Finding the biaxial strain in the (010) plane that gives Cu2Ag3Cl5 (C2/m) a wanted density

Our aim is to tune the biaxial strain in the (010) plane until the density of Cu2Ag3Cl5 (C2/m) equals 4.919 g/cm³ within 0.010 g/cm³, with every step computed using PBEsol in Quantum ESPRESSO. A run is possible at each of -3, -2, -1 and 0 %, and these are the only settings we can use.

The first run, at -2 %, gives 5.065 g/cm³. The result up to this point is too high. It is known that stretching a crystal usually lowers its density, so the setting has to be shifted accordingly, and with -1 % the calculation gives 4.998 g/cm³.

From the last two points, a straight line hits the target at about +0.2 %. Running at 0 %, as close as the settings allow, yields 4.925 g/cm³. That is within the tolerance around the target of 4.919 g/cm³, which brings the search to an end.